Search over pressure for MoS2 (2H-MoS2 type): the shortest interatomic distance should come to 2.250 Å within 0.008 Å. Calculations: PBE+D3(BJ), the unnamed code. Runs are limited to -2, -1, 0, 3, 7, 15, 30, 50, 75 and 100 GPa.

At 0 GPa the calculation gives 2.400 Å.
So far the result is too high. Because pressure usually brings the atoms closer together, the search moves to 7 GPa. The result there is 2.378 Å.
On a straight line through the last two runs, the target falls at about 47.7 GPa. The run at 50 GPa, closest to that, gives 2.302 Å.
From a linear estimate, the target lies at about 79.4 GPa. Running the nearest setting, 75 GPa: 2.275 Å.
Drawing a straight line through the last two results gives about 98.1 GPa. 100 GPa is the nearest setting and yields 2.254 Å.
That is near enough to 2.250 Å, so the search ends after five runs.